The task is to find the biaxial strain in the (001) plane at which Hf2GeSnO8 (Immm) has a minimum direct gap of 2.276 eV, within 0.020 eV. I use PBE calculations in Quantum ESPRESSO 7.5 for it. I can run the calculations at -2.4, -1.6, -0.8 and 0 % and at no other settings.

The first run, at -0.8 %, gives 2.023 eV. That is too low, and one run does not tell me which way to go, so I make a second run at -1.6 %. It gives 2.154 eV.

The linear estimate from the last two runs puts the target at about -2.35 %. At -2.4 %, the closest setting I can use, the value is 2.278 eV. It falls within the tolerance, which ends the search after three runs.